### Selection of a crystal by ionisation energy from films that contain selenium

The target was an ionisation energy of 6.6 eV, within 0.1 eV, among 12 films that contain selenium. Each candidate was calculated separately with PBEsol in Quantum ESPRESSO 7.5. The following table gives the band gap of the candidates, as found in earlier calculations.

| candidate | crystal structure | film | band gap (eV) |
|---|---|---|---|
| K2SeCl2O5(010) | – | 11 Å, Se at the surface | 2.355 |
| CdSe(11-20) | wurtzite | 8.6 Å | 1.547 |
| Pb5Se3S2(100) | I4/mmm | 8.5 Å | 1.027 |
| Pb2SeS(11-20) | P3m1 | 8.4 Å | 0.768 |
| CdHgSeS(11-20) | R3m | 4.2 Å | 1.493 |
| Hg3Te2Se(100) | I-4m2 | 9.0 Å | 0.464 |
| CdSe2O5(001) | C2/c | 7.8 Å | 3.117 |
| K4TeSe(11-20) | R-3m | 8.3 Å | 1.723 |
| Sn4PbSe5(110) | I4/mmm | 9.0 Å | 0.175 |
| Ge2SnSe2S(11-20) | P3m1 | 5.9 Å | 0.434 |
| Pb5Te2Se2S(010) | R3m | 8.8 Å | 0.982 |
| ZnSe(10-10) | – | 14 Å, Se at the surface | 1.596 |

The choice of candidates followed earlier results for films that contain selenium, in which a larger band gap mostly came with a higher ionisation energy. First, Hg3Te2Se(100) was calculated, giving 5.0 eV. A result that low called for a larger band gap. The next candidate, K2SeCl2O5(010), with a band gap of 2.355 eV, gave 5.9 eV. Since the value was below the target, the search moved to a larger band gap with CdSe2O5(001), at 3.117 eV, which gave 6.6 eV. This was the crystal that had been looked for, and the search ended.